**Solving for the biaxial strain in the (001) plane at which LiInO2 (P4/nmm) reaches a target strain normal to the plane**

We seek the biaxial strain in the (001) plane at which LiInO2 (P4/nmm) has a strain normal to the plane of 1.0 %, within 0.1 %. The calculations use PBE+D3(BJ) in VASP. The search is limited to the settings -1.5, -0.75, +0.75 and +1.5 %.

We start at +1.5 %. The result is -1.0 %. The value so far is too low. We know that a crystal that is stretched in a plane usually gets thinner across it. The next setting is therefore -0.75 %. It gives 0.5 %. Draw a straight line through the last two points. It meets the target near -1.50 %. At -1.5 %, the closest setting, we get 1.0 %. This is close enough. The search is complete after three runs.